**Choosing strain along [1-100] under uniaxial stress to set the volume per atom of GaIn3P4 (P3m1)**

At which strain along [1-100] under uniaxial stress does the volume per atom of GaIn3P4 (P3m1) reach 25.570 Å³, within 0.020 Å³? I answer this with GFN1-xTB calculations in tblite 0.8.0. Available settings: -1, 0, +1 and +2 %. Calculations at other settings are not possible.

Starting at 0 %, I get 25.398 Å³. So far the result is too low. Because stretching a crystal usually gives it more volume, the next run used +2 %. It gives 25.607 Å³. Runs at 0 % and +2 % enclose the target, so I go to +1 %. It gives 25.503 Å³. Outcome: no suitable setting. +1 % and +2 % are neighbouring settings whose results enclose 25.570 Å³, but each misses the tolerance. Best of the two is +2 % (25.607 Å³). By linear interpolation the target would be met at about +1.6 %.

The table below lists every run described above, in the order I made them.

| strain (%) | volume per atom (Å³) |
|---|---|
| 0 | 25.398 |
| 2 | 25.607 |
| 1 | 25.503 |